Goal: the strain along [001] under uniaxial stress at which Mg3ZnO4 (P4/mmm) has a band gap of 2.999 eV, within 0.020 eV. Calculations with LDA in VASP. Only -4.5, -3, -1.5 and 0 % are available as settings.

Start at 0 %, giving 2.796 eV. Too low at the first run, which used the outermost setting. The next run therefore uses −1.5 % and gives 2.919 eV. By a linear estimate the target lies at about −2.5 %. Next run at −3 %, the nearest setting: 3.043 eV. −3 % and −1.5 % are neighbouring settings, and the target of 2.999 eV falls between their results, yet neither result is within tolerance. The search ends without a match. The closest result is 3.043 eV, for −3 %. Linear interpolation puts the target at about −2.5 %.